## Search over biaxial strain in the (10-10) plane for a target band gap of BiFeO3 (R3c)

For BiFeO3 (R3c), the question was at which biaxial strain in the (10-10) plane its band gap would equal 4.481 eV, within 0.020 eV. It was answered with DSH calculations run in VASP 6.6.1. Before these calculations, all structures were relaxed with HSE06. No runs were possible at settings other than -2, -1, 0, +1 and +2 %.

The search began at −1 %, which gave 4.297 eV. The result lay below the target, and a second point was needed to find the direction. At +1 % the value was 4.396 eV. A linear estimate from the last two runs put the target at about +2.7 %, so the next run was at +2 %, the closest setting available. It gave 4.473 eV. This met the target within the tolerance. In all, three runs were made.